Aim: find the pressure at which Na9Ga4 (Cmcm) has a volume per atom of 25.04 Å³, within 0.20 Å³, using MACE-MPA-0 in MACE 0.3.16. The only available settings are 0, 1, 2 and 3 GPa.

The first run, at 0 GPa, gives 26.56 Å³.

The current result is too high. This points to 2 GPa, because pressure lowers the volume per atom, and the run at 2 GPa gives 23.97 Å³.

A straight line through the two latest runs hits the target at about 1.2 GPa. At 1 GPa, the nearest available setting, the result is 25.07 Å³.

This is within tolerance of the target, so the search ends.